Which pressure gives Sc2AlIn3N6 (Pmm2) the wanted volume per atom

To find the pressure that gives Sc2AlIn3N6 (Pmm2) a volume per atom of 11.37 Å³ within 0.02 Å³, I ran PBEsol calculations in VASP. Runs are possible only at 0, 2, 4 and 8 GPa.

The first setting is 0 GPa. The result is 11.47 Å³.

The value so far is too high. Since pressure lowers the volume per atom, the next run was 2 GPa, which gave 11.36 Å³.

This lies within the tolerance of the target, which ends the search.